The task is to find, among 10 crystals of space group Pmm2, one with a density of 4.9 g/cm³, within 0.2 g/cm³. Candidates are calculated one by one with PBE in VASP 6.6.1. For guidance, here is the known mean atomic mass of each candidate:

<table>
<tr><th>candidate</th><th>mean atomic mass (u)</th></tr>
<tr><td>Lu2In3Sn3</td><td>131.32</td></tr>
<tr><td>KScSn2O6</td><td>41.75</td></tr>
<tr><td>Zr2HfTiO8</td><td>44.73</td></tr>
<tr><td>Al2In2Sb3N</td><td>82.86</td></tr>
<tr><td>Sr2Li2AsP</td><td>49.17</td></tr>
<tr><td>HfWC2</td><td>96.59</td></tr>
<tr><td>MnFe2Ni3Pd2</td><td>69.44</td></tr>
<tr><td>ZrHfSiSnO8</td><td>45.38</td></tr>
<tr><td>MnFe2CoPd8</td><td>89.74</td></tr>
<tr><td>LiZrNbCu</td><td>63.65</td></tr>
</table>

Earlier results for crystals of space group Pmm2 show that a higher mean atomic mass mostly goes with a higher density. This guides the choice among these candidates. The first candidate is MnFe2Ni3Pd2. Its density comes out at 9.0 g/cm³. This is too high. The next candidate should have a lower mean atomic mass. KScSn2O6, at 41.75 u, gives 4.9 g/cm³. Its result meets the target of 4.9 g/cm³. This crystal is the answer.